### Finding among films that contain magnesium a crystal with a given surface energy

This search looks among 15 films that contain magnesium for one whose surface energy equals 0.961 J/m², within 0.040 J/m². Candidates are calculated one after the other with PBE in the unnamed code. Earlier calculations provide the mean nearest-neighbour distance for every candidate, as shown in the following table.

```
candidate        crystal structure    film  mean nearest-neighbour distance (Å)
MgGeN2(11-20)                 P3m1   8.1 Å                                 1.87
MgZnO2(100)                   Cmmm  11.8 Å                                 1.93
MgS2(11-20)                   R-3m  10.0 Å                                 2.25
MgCoO2(100)                 Pmn2_1   9.8 Å                                 1.92
MgTe(10-10)              NiAs type   7.3 Å                                 2.94
MgZn2Te3(11-20)               P3m1   8.9 Å                                 2.66
MgWO4(010)                    P2/c  11.5 Å                                 1.87
MgCdO2(10-10)                 R-3m   4.5 Å                                 2.02
MgHgS2(110)                 P4/mmm  10.9 Å                                 2.64
Mg3ZnIn2(010)                P-62m   5.0 Å                                 2.99
MgCd3O4(010)                    Cm   7.1 Å                                 2.05
MgAlInO4(11-20)                R3m   8.3 Å                                 1.93
Mg2ZnCdO4(010)                  Cm   8.4 Å                                 1.97
MgZnSeS(11-20)                P3m1  10.1 Å                                 2.40
Mg4TeSe3(11-20)                R3m  10.8 Å                                 2.58
```

Previous results for films that contain magnesium point to a common trend, in which candidates with a larger mean nearest-neighbour distance mostly have a lower surface energy. This trend is used to pick the next candidate. The search begins with Mg3ZnIn2(010), which gives 0.558 J/m². To bring the value up, the next candidate should have a smaller mean nearest-neighbour distance. The choice is MgZn2Te3(11-20), at 2.66 Å, which gives 0.243 J/m². With MgZn2Te3(11-20), the result moved away from the target instead of toward it. The mean nearest-neighbour distance is a useful guide but not a complete one, and the search continues. Because the value is too low, the search turns to MgCd3O4(010), which has a smaller mean nearest-neighbour distance (2.05 Å). The calculation gives 0.781 J/m². Because the value is too low, the search turns to MgAlInO4(11-20), which has a smaller mean nearest-neighbour distance (1.93 Å). The calculation gives 1.133 J/m². From the last two points, a straight line predicts a mean nearest-neighbour distance of roughly 1.99 Å. The nearest remaining crystal is Mg2ZnCdO4(010), with 1.97 Å. It yields 0.963 J/m². With this result inside the tolerance, the crystal is identified, and the workflow stops after five runs.